We have 9 films that contain zinc and want the one whose band gap is 0.9 eV, give or take 0.1 eV. Using PBE in SIESTA 5.4.2, we compute the band gap candidate by candidate.

Earlier calculations give us the mean nearest-neighbour distance of every candidate, listed below.

| candidate | crystal structure | film | mean nearest-neighbour distance (Å) |
|---|---|---|---|
| Ti2ZnPt(110) | P4mm | 9.1 Å | 2.64 |
| ScTaZnPt(110) | – | 9 Å, Ta at the surface | 2.67 |
| Ta2ZnO6(001) | C2 | 11.7 Å | 1.88 |
| ZnTe(110) | zinc blende | 15.3 Å | 2.68 |
| ZnO(001) | rock salt | 10.8 Å | 2.14 |
| Zn4TeSe3(10-10) | – | 14 Å, Te at the surface | 2.49 |
| BaZn2As2(101) | I4/mmm | 11.7 Å | 2.71 |
| CdZnS2(11-20) | R3m | 7.9 Å | 2.38 |
| Zr4Zn2CoPd(110) | – | 10 Å, Co at the surface | 2.73 |

The choice is guided by earlier results for films that contain zinc, in which those with a larger mean nearest-neighbour distance mostly have a smaller band gap.

We begin with Ti2ZnPt(110), which gives 0.0 eV. Below the target, so we choose CdZnS2(11-20), whose mean nearest-neighbour distance of 2.38 Å is smaller, and obtain 2.2 eV. A linear estimate from the last two results points to a mean nearest-neighbour distance of roughly 2.53 Å. The closest remaining candidate is Zn4TeSe3(10-10), at 2.49 Å, which gives 1.0 eV. This crystal meets the target, and we stop after three runs.